The question is which of 13 crystals that contain vanadium has a Sommerfeld coefficient of 1.4 mJ/(K²·mol of atoms). A tolerance of 0.2 mJ/(K²·mol of atoms) is allowed. Each candidate is calculated one at a time with PBEsol+DMFT in w2dynamics 1.1.5 on the bands of Quantum ESPRESSO 7.5. A separate relaxation with PBEsol gave the crystal structures. The DMFT results are for the paramagnetic state at 600 K.

Earlier calculations give the quasiparticle mass enhancement of each candidate. The table lists these values.

| candidate | mass enhancement |
|---|---|
| VB (Cmcm) | 1.173 |
| VC (Cmcm) | 1.169 |
| ZrVMoN3 (Imm2) | 1.169 |
| ZrTaV4 (F-43m) | 1.198 |
| HfV3C4 (Pm-3m) | 1.188 |
| NbV3 (P4/mmm) | 1.355 |
| ZrTaV4 (I-4m2) | 1.205 |
| CsVSb (P4/nmm) | 2.438 |
| VCuO2 (P6_3/mmc) | 1.969 |
| VCo2 (Immm) | 1.568 |
| V2SiGe (Pmc2_1) | 1.638 |
| VGaCo2 (Pm-3m) | 1.688 |
| V4Fe7RhSi4 (P-43m) | 1.833 |

The choice rests on earlier results for crystals that contain vanadium. There, a larger quasiparticle mass enhancement mostly comes with a larger Sommerfeld coefficient.

First candidate: NbV3, with a Sommerfeld coefficient of 5.7 mJ/(K²·mol of atoms). This is too high. So a crystal with a smaller quasiparticle mass enhancement comes next. That is VC, with a quasiparticle mass enhancement of 1.169. It gives 1.4 mJ/(K²·mol of atoms). That is the crystal we wanted. The search took two runs.